For PdPt4 (C2/m), we are looking for the biaxial strain in the (001) plane that gives a strain normal to the plane of 1.42 % within 0.10 %. Each run is a PBEsol calculation in the unnamed plane-wave code. Only -1, -0.5, +0.5 and +1 % are open to us as settings for the runs.

We started at +1 % and got -1.28 %. Our current value is too low, and a crystal that is stretched in a plane usually gets thinner across it. That tells us which side to search, so the next setting was +0.5 %, giving -0.65 %. A linear estimate from the last two runs points to about -1.14 %. The nearest available setting is -1 %, and it gives 1.36 %. That does it. At -1 % the result is 1.36 %, which meets the target of 1.42 %, after three runs in total.

All runs from this round are collected below, oldest first.

| strain (%) | normal strain (%) |
|---|---|
| 1 | -1.28 |
| 0.5 | -0.65 |
| -1 | 1.36 |